## Strain along [010] under uniaxial stress as a control of the band gap in SrSnO3 (Imma)

Using GLLB-SC in GPAW, we search for the strain along [010] under uniaxial stress at which SrSnO3 (Imma) has a band gap of 3.84 eV, to within 0.01 eV. All structures used here were relaxed beforehand with HSE06. Calculations are available only at 0, +1.2, +2.4 and +3.6 %.

A first run at 0 % returns 4.02 eV. At the extreme setting the first result was too high, which leaves settings on one side only. The next run, at +1.2 %, gave 3.92 eV.

From the last two runs, a linear estimate puts the target at about +2.2 %. The closest available setting is +2.4 %, which gives 3.84 eV. The result meets the target of 3.84 eV within the tolerance, ending the search after three runs.